The biaxial strain in the (001) plane is sought at which the Fermi velocity of IrRuSiGe (P4mm) comes to 4.15 ×10⁵ m/s, within 0.06 ×10⁵ m/s. The Fermi velocity is calculated with PBE in GPAW. Given: calculations can be carried out at -1, -0.5, 0, +0.5 and +1 % and at no intermediate or further setting.

First result, at 0 %, is 4.73 ×10⁵ m/s. Above the target, with no direction known from a single run. Run 2, at -1 %: 5.42 ×10⁵ m/s. By a straight line through the last two points, the target lies at about +0.84 %. Next run at +1 %, the nearest possible setting, gives 4.14 ×10⁵ m/s. That meets the target: +1 %, with 4.14 ×10⁵ m/s, after three runs.